The question was which of 12 crystals of three elements has a band gap of 2.718 eV, within 0.200 eV. The band gap was calculated with HSE06@PBE in GPAW 26.7.0, for one candidate at a time. The calculations were done on structures that had previously been relaxed with PBE. The candidates are listed below together with their mean atomic mass, known from before.

```
candidate	mean atomic mass (u)
AlIn5P6 (Cm)	66
ZnSnCl6 (R-3)	50
Rb2PdC2 (P-3m1)	60
Li6I3N (I4/m)	44
Al4Sb3P (Cm)	63
BaCa2F6 (Immm)	37
InAlN2 (Pna2_1)	42
Ag2IBr (Imma)	106
Sn3CO8 (P3m1)	41
La2PbS4 (I-42d)	88
NbAlO4 (Cmmm)	31
La5AlO9 (R3)	58
```

Among crystals of three elements, earlier results indicate that the band gap is mostly smaller where the mean atomic mass is higher. This served as a guide in the search.

1. For Al4Sb3P, the first candidate, the band gap came out as 1.250 eV.
2. Too low a result was obtained, and the next candidate, ZnSnCl6, was picked for its lower mean atomic mass of 50 u. Its result is 2.820 eV.

The target of 2.718 eV is met within the tolerance, so this crystal is the one that was sought.